Looking through crystals of three elements for the right band gap

Target: a band gap of 0.183 eV, within 0.040 eV, among 11 crystals of three elements. Each candidate is calculated separately with PBE+D3 in SIESTA. The geometries used here were relaxed with PBE+D3(BJ) first.

The mean atomic mass is already known for each candidate:

\begin{tabular}{lrr}
\hline
candidate & structure & mean atomic mass (u) \\
\hline
Ga3InTe4 & P3m1 & 104.3 \\
Ga3InSe4 & P3m1 & 80.0 \\
Bi4Sb2Te9 & C2/m & 148.5 \\
AlGaTe2 & P3m1 & 88.0 \\
Ga2TeSe & P-3m1 & 86.5 \\
AlInS3 & Cm & 47.6 \\
Ga3InSe4 & Cm & 80.0 \\
Ga5In3Se8 & Cm & 82.8 \\
Bi3SbTe6 & R3m & 151.4 \\
Sb2Te2S & R3m & 106.2 \\
SnPbO3 & Cmcm & 74.8 \\
\hline
\end{tabular}

The choice leans on earlier results for crystals of three elements, where a higher mean atomic mass has mostly meant a smaller band gap.

1. Starting with Sb2Te2S, the calculated band gap is 0.430 eV.
2. That's too high, so next is a crystal with a higher mean atomic mass: Bi4Sb2Te9, at 148.5 u. It gives 0.177 eV.

This result fits, so this crystal is the answer and the search ends.